Target: a mean nearest-neighbour distance of 1.6506 Å (tolerance 0.0006 Å) for ScPO4 (I4_1/amd), adjusted through the biaxial strain in the (001) plane. Method: PET-OMat-S, UPET. The computed settings are restricted to -1, -0.5, 0, +0.5 and +1 %.

The initial calculation at -0.5 % yields 1.6541 Å.

Because stretching a crystal usually moves its atoms apart and the present value is too high, setting -1 % was taken next. It gave 1.6509 Å. This meets the target within the tolerance, so the search terminates.